The task is set for MgPbP2 (I-42d). At which strain along [001] under uniaxial stress does its volume per atom come to 27.05 Å³, within 0.01 Å³? Calculations with GAM in VASP 6.6.1 are used to answer this. No settings other than 0, +0.8, +1.6 and +2.4 % can be used for the runs.

A first run at 0 % gives 26.87 Å³. The present value is too low. The side to search is set by a known relation: stretching a crystal usually gives it more volume. Accordingly +1.6 % is used. It yields 27.01 Å³. A straight line through the last two results points to about +2.06 %. The closest available setting, +2.4 %, gives 27.08 Å³. No setting meets the tolerance. The target of 27.05 Å³ lies between the results of +1.6 % and +2.4 %, which are neighbours among the available settings. Neither result is close enough. The nearest is obtained with +2.4 %, at 27.08 Å³. A straight line between the two results reaches the target at about +2.06 %.

For reference, the runs are tabulated below in the sequence in which they were performed.

```
strain (%),volume per atom (Å³)
0,26.87
1.6,27.01
2.4,27.08
```